We look for a crystal with a shear modulus of 16 GPa, give or take 1 GPa, among 12 crystals of space group P-43m that contain tellurium. The calculations use PBEsol in GPAW and are done for one candidate at a time. The table below lists the formation energy for each candidate, taken from earlier calculations.

\begin{tabular}{lr}
\hline
candidate & formation energy (eV/atom) \\
\hline
CdHg3Te4 & -0.221 \\
Zn3CdTe4 & -0.388 \\
Li3GaPbTe4 & -0.470 \\
CaLi3GaTe4 & -0.714 \\
BaLi3GaTe4 & -0.680 \\
Zn4TeSe3 & -0.585 \\
SrLi3GaTe4 & -0.697 \\
RbK3Na4Te4 & -0.897 \\
Zn4Te3Se & -0.453 \\
Li3NbTe4 & -0.594 \\
Mg3Ag2Te4 & -0.525 \\
ZnCd3Te4 & -0.380 \\
\hline
\end{tabular}

Among crystals of space group P-43m that contain tellurium, a higher formation energy mostly goes with a higher shear modulus, according to earlier results. This helps us choose the next candidate.

The first candidate is BaLi3GaTe4, and its shear modulus comes out as 2 GPa.

Too low. We therefore choose ZnCd3Te4, whose formation energy is higher (-0.380 eV/atom), and find 16 GPa.

Since this crystal meets the target, the search is finished after two runs.